## A survey of crystals of space group R-3m for a target band gap

There are 8 crystals of space group R-3m to choose from, and the aim is a band gap of 2.23 eV, within 0.03 eV. Each candidate's band gap is computed separately at the DD-r2SCANH level in VASP. Structural relaxation had been carried out in advance with r2SCAN.

For each candidate, the mean atomic mass is available beforehand, as shown below.

| candidate | mean atomic mass (u) |
|---|---|
| ScAuS2 | 76.51 |
| Sn2SeS3 | 68.76 |
| GaAuS2 | 82.70 |
| Al2CO | 20.49 |
| CdCN2 | 38.11 |
| InAuS2 | 93.98 |
| Al4C3 | 20.57 |
| AlAuS2 | 72.02 |

Among crystals of space group R-3m, a higher mean atomic mass has generally gone together with a smaller band gap in earlier results. The search makes use of this. First in line is GaAuS2, with a calculated band gap of 1.58 eV. The value lies below the target, and AlAuS2, whose mean atomic mass of 72.02 u is lower, is tried next. The result is 2.73 eV. Joining the last two results by a straight line suggests a mean atomic mass near 76.66 u. Among those left, ScAuS2 (76.51 u) is the nearest and gives 2.23 eV. As the value lies within the tolerance of the target, this crystal is the one sought, found after three runs.